The pressure that gives CuO2 (Fd-3m) a chosen mean nearest-neighbour distance

At which pressure does the mean nearest-neighbour distance of CuO2 (Fd-3m) reach 1.919 Å? A deviation of 0.001 Å is allowed. The runs use PBE in VASP. The settings at which a calculation may be performed are restricted to 0, 2, 4 and 8 GPa.

The first run is at 0 GPa. It gives 1.946 Å. So far the result was too high. It is known that pressure usually brings the atoms closer together. That pointed to 4 GPa as the next setting. The run gave 1.930 Å. A linear estimate puts the target near 6.7 GPa. The nearest setting available is 8 GPa. There the result is 1.918 Å. This result is within the tolerance. In total the search used three runs.